The task is to determine the pressure that brings the density of ScAgF4 (P4/mmm) to 3.846 g/cm³ within 0.040 g/cm³. All runs use PET-OMat-S in UPET. Calculations can be carried out for 0, 4, 8 and 16 GPa only, and at no other setting.

Starting at 8 GPa, the calculation gives 4.027 g/cm³. Value so far: too high. Known behaviour: pressure raises the density. Next setting: 0 GPa, result 3.556 g/cm³. The last two runs, joined by a straight line, give an estimate of about 4.9 GPa. The next run is at 4 GPa, the nearest setting available, and gives 3.821 g/cm³. The result meets the target of 3.846 g/cm³ within tolerance. The search ends after three runs.